Which of the films with (100) faces has the net spin moment per atom we need

Which of these 14 films with (100) faces has a net spin moment per atom of 1.879 μB, to within 0.050 μB? We work through them one at a time with r2SCAN in VASP. The crystal structures were relaxed beforehand with PBEsol, not with the method used for these values.

The following table collects the density of states near the Fermi level of the candidates from earlier calculations.

| candidate | crystal structure | film | DOS within 0.2 eV of the Fermi level (states/eV per atom) |
|---|---|---|---|
| CoRuSiGe(100) | P2_1 | 9.2 Å | 0.481 |
| Co3Pd2Ir(100) | – | 8 Å, Ir at the surface | 0.830 |
| NdAu2Si2(100) | I4/mmm | 4.3 Å | 0.797 |
| CoCu(100) | C2/m | 12.1 Å | 0.604 |
| AlFe2B2(100) | Cmmm | 5.8 Å | 0.535 |
| CaMn2Ge2(100) | I4/mmm | 7.9 Å | 0.601 |
| CoCu4(100) | – | 7 Å, Cu at the surface | 0.460 |
| CoPd(100) | Pmmn | 7.9 Å | 0.856 |
| CoPdGe(100) | P4/nmm | 5.4 Å | 0.617 |
| NbVN2(100) | Imm2 | 7.1 Å | 0.171 |
| Ti2Co(100) | I4/mmm | 11.8 Å | 0.844 |
| FeNi(100) | Pmmn | 5.0 Å | 0.933 |
| VAl3(100) | I4/mmm | 5.6 Å | 0.530 |
| ZrFe2Si2(100) | I4/mmm | 3.8 Å | 0.576 |

For films with (100) faces, earlier results show a net spin moment per atom that is mostly larger where the density of states near the Fermi level is higher. We let this guide which candidate to try.

Our first calculation is for CoRuSiGe(100): 0.097 μB. To bring the value up we choose a higher density of states near the Fermi level: FeNi(100) has 0.933 states/eV per atom and gives 1.862 μB. The result lies within the tolerance, so this crystal is the one we wanted.